At what share of Sc replaced by Al does the lattice parameter a of ScInN2 (P2/m) come to 5.424 Å, within 0.008 Å? To answer this, we carried out r2SCAN calculations with VASP 6.6.1. Runs could be performed only at 0, 33.3, 66.7 and 100 %.

We started at 33.3 %, which gives 5.546 Å. Because the value is too high and one run gives no direction, we made a second run at 0 %. This yields 5.588 Å.

Since the last step went the wrong way, the next setting is 66.7 %, on the opposite side, giving 5.471 Å. The linear estimate based on the last two runs is about 93 %. At 100 %, the nearest setting available, the result is 5.427 Å. This value is close enough to the target of 5.424 Å, and no further runs are needed.

The following table gives the complete list of runs, kept in the order in which they were done.

| share replaced (%) | a (Å) |
|---|---|
| 33.3 | 5.546 |
| 0 | 5.588 |
| 66.7 | 5.471 |
| 100 | 5.427 |